We search 11 crystals that contain zinc for a Debye temperature of 254 K, within 7 K. The calculations use MACE-MPA-0 in MACE 0.3.16. One candidate is done at a time. Each candidate has a known volume per atom from earlier work. The values are these:

```json
[
  {"candidate": "ZnBeCdS3", "structure": "P3m1", "volume per atom (Å³)": 20.092},
  {"candidate": "MgZn2CdO4", "structure": "C2", "volume per atom (Å³)": 14.030},
  {"candidate": "ZnHg2S3", "structure": "P3m1", "volume per atom (Å³)": 24.717},
  {"candidate": "La2ZnMo3O10", "structure": "I-4m2", "volume per atom (Å³)": 13.709},
  {"candidate": "MgZn2CdTe4", "structure": "P-4m2", "volume per atom (Å³)": 32.683},
  {"candidate": "Zn6GeO7", "structure": "C2/m", "volume per atom (Å³)": 10.670},
  {"candidate": "MgZnCd2Te2Se2", "structure": "P1", "volume per atom (Å³)": 30.779},
  {"candidate": "Zn3CdO4", "structure": "I-42m", "volume per atom (Å³)": 13.420},
  {"candidate": "MgZnCd2S3O", "structure": "Pm", "volume per atom (Å³)": 22.002},
  {"candidate": "Nb6ZnSn", "structure": "Pm-3", "volume per atom (Å³)": 18.206},
  {"candidate": "Mg3Zn5Se8", "structure": "Pm", "volume per atom (Å³)": 25.066}
]
```

Earlier results for crystals that contain zinc show a trend. Those with a larger volume per atom mostly have a lower Debye temperature. This guides the choice.

1. Start with MgZn2CdTe4. Result: 183 K.
2. The last result is too low. So a crystal with a smaller volume per atom is next: Mg3Zn5Se8, with 25.066 Å³. It gives 254 K.

That is close enough to 254 K. This crystal is the answer.